Locating a crystal with a specified ionisation energy among films with (010) faces that contain arsenic

Among 10 films with (010) faces that contain arsenic, we look for one whose ionisation energy lies within 0.1 eV of 3.8 eV. The calculations use GPAW at the PBE level, one candidate at a time.

The band gap of each candidate is known from earlier calculations and is listed below.

```
candidate	crystal structure	film	band gap (eV)
Al4As3P(010)	Cm	8.0 Å	1.21
AlIn4As5(010)	Cm	8.6 Å	0.96
In5As2P3(010)	Cm	4.3 Å	1.71
AlGaInAs3(010)	Imm2	8.3 Å	1.08
Al2In3As4P(010)	Cm	6.3 Å	0.56
Na4VSbAs4(010)	I222	7.0 Å	0.29
Al6SbAs4P(010)	Cm	12.3 Å	0.89
AlIn2As3(010)	Cc	6.4 Å	0.47
Al4SbAsP2(010)	Cm	10.1 Å	0.70
BaGa2As2(010)	P2_1/c	20.2 Å	0.63
```

Earlier results for films with (010) faces that contain arsenic show that those with a larger band gap mostly have a higher ionisation energy, and this guides the choice of the next candidate.

For the first candidate, AlIn4As5(010), the result is 5.0 eV.

Too high. The next choice is Na4VSbAs4(010), whose band gap of 0.29 eV is smaller, and it yields 3.8 eV.

The value is close enough to 3.8 eV, so this is the crystal required.